For YAl3Ga2N6 (P3m1), the biaxial strain in the (0001) plane giving a mean nearest-neighbour distance of 2.0580 Å (within 0.0020 Å) is determined by PBEsol calculations in VASP 6.6.1. The available settings are limited to -3.6, -2.4, -1.2 and 0 %.

We start at 0 % and obtain 2.1038 Å. The current value is too high, and stretching a crystal usually moves its atoms apart. The search therefore moves to -1.2 %, which yields 2.0888 Å. A straight line through the last two runs reaches the target at about -3.7 %. The nearest available setting, -3.6 %, gives 2.0594 Å. With the target of 2.0580 Å met within tolerance, no further run is needed. The search took three runs.

All runs described above, in the order performed:

```
strain (%),mean nearest-neighbour distance (Å)
0,2.1038
-1.2,2.0888
-3.6,2.0594
```